Selecting from films with (001) faces that contain oxygen by their ionisation energies

Among 14 films with (001) faces that contain oxygen, the task is to identify a crystal whose ionisation energy equals 6.9 eV within 0.1 eV. Each candidate in turn is calculated with PBEsol in VASP 6.6.1. Earlier calculations provide the mean nearest-neighbour distance of each candidate, and the table below summarises them.

| candidate | crystal structure | film | mean nearest-neighbour distance (Å) |
|---|---|---|---|
| CsSbO2(001) | C2/c | 7.1 Å | 2.2115 |
| Na2SO4(001) | Fddd | 9.3 Å | 1.7275 |
| BaTeO3(001) | P2_1/m | 6.8 Å | 2.0547 |
| Al2O3(001) | C2/m | 21.9 Å | 1.7782 |
| HfO2(001) | Pbca | 15.1 Å | 2.0502 |
| Sr2Cd3O5(001) | – | 12 Å, Sr at the surface | 2.3487 |
| CaO(001) | rock salt | 7.2 Å | 2.3487 |
| SiGeO4(001) | P-42_1m | 5.6 Å | 1.6932 |
| MgSiO3(001) | C2/m | 11.0 Å | 1.6972 |
| Hf2Ti3O10(001) | – | 7 Å, Hf at the surface | 1.9128 |
| ScTaO4(001) | P2/c | 5.1 Å | 1.8971 |
| HfSO(001) | P2_13 | 8.4 Å | 2.1347 |
| BaCeO3(001) | Pnma | 9.3 Å | 2.2601 |
| Zr3Si3Se4O8(001) | – | 8 Å, Se at the surface | 1.8736 |

The choice was guided by a trend seen in earlier results for films with (001) faces that contain oxygen, namely that a larger mean nearest-neighbour distance mostly comes with a lower ionisation energy. The search begins with Zr3Si3Se4O8(001), for which the calculation gives 4.8 eV. This is too low, so a crystal with a smaller mean nearest-neighbour distance is tried next: SiGeO4(001), whose mean nearest-neighbour distance is 1.6932 Å. It gives 8.0 eV. A straight line through the last two results puts the target at a mean nearest-neighbour distance of about 1.7552 Å. Of the remaining candidates, Al2O3(001) comes nearest, with 1.7782 Å, and it gives 6.6 eV. The last two results define a straight line that reaches the target at a mean nearest-neighbour distance of about 1.7600 Å. Of the candidates not yet calculated, Na2SO4(001) (1.7275 Å) is closest, and its result is 7.0 eV. This crystal is therefore the one that was sought, found after four runs.